Finding the pressure that gives TaWMo2Si8 (Cmm2) a chosen lattice parameter a

The task here is to find the pressure at which the lattice parameter a of TaWMo2Si8 (Cmm2) comes to 4.5305 Å, within 0.0020 Å. We answer it by calculation with r2SCAN+rVV10 in VASP 6.6.1. Only a discrete set of settings can be examined here, namely 0, 1.5, 3 and 6 GPa.

A first calculation at 0 GPa yields 4.5533 Å. The value so far is too high. Since pressure usually shortens the lattice parameters, the next setting lies on the side that corrects this, and it is 3 GPa. It gives 4.5312 Å. This is close enough to the target, and no further run is needed.